A target maximum zone-centre phonon frequency without LO shift among crystals of three elements

We search 11 crystals of three elements for a maximum zone-centre phonon frequency without LO shift of 557.22 cm⁻¹, within 20.00 cm⁻¹, calculating one candidate after another with PET-OMat-S as implemented in UPET 0.3.1.

The table below summarizes what earlier calculations give for the bulk modulus of each candidate.

| candidate | structure | bulk modulus (GPa) |
|---|---|---|
| HfIrSi2 | Pmn2_1 | 174.7 |
| NbRuO4 | Cmmm | 215.5 |
| Ge5Te3Se2 | R-3m | 46.0 |
| ZnPtSn8 | C222 | 46.1 |
| CoNi2Cu2 | I4/mmm | 176.9 |
| Hf2Nb2N3 | R3m | 222.2 |
| GaIn3Sb4 | Cm | 36.8 |
| Nb2MnFe | P4/mmm | 187.3 |
| TiTaMo | Imma | 197.0 |
| Sc2SeS | R-3m | 86.6 |
| In6Sb5P | Pmm2 | 39.5 |

Earlier results for crystals of three elements show that those with a higher bulk modulus mostly have a higher maximum zone-centre phonon frequency without LO shift, which helps guide the choice here. First up is Nb2MnFe, which gives 261.07 cm⁻¹. The value falls short, so we move to Hf2Nb2N3, with a higher bulk modulus of 222.2 GPa, and obtain 567.13 cm⁻¹. The result of 567.13 cm⁻¹ for Hf2Nb2N3 is close enough to 557.22 cm⁻¹, so we stop here after two runs.